Locating the pressure at which SiC (zinc blende) reaches a target minimum direct gap

We search for the pressure at which the minimum direct gap of SiC (zinc blende) reaches 6.45 eV within 0.01 eV, using PBE0@PBE calculations in GPAW. We relax all crystal structures with PBEsol before these calculations. The available settings are limited to 0, 5, 10 and 15 GPa.

We start at 0 GPa and obtain 6.42 eV. The result at the extreme setting lies below the target, which leaves settings on a single side. Of these, 5 GPa is the next to run, and it returns 6.45 eV. This lies within the tolerance of the target, and the search ends here.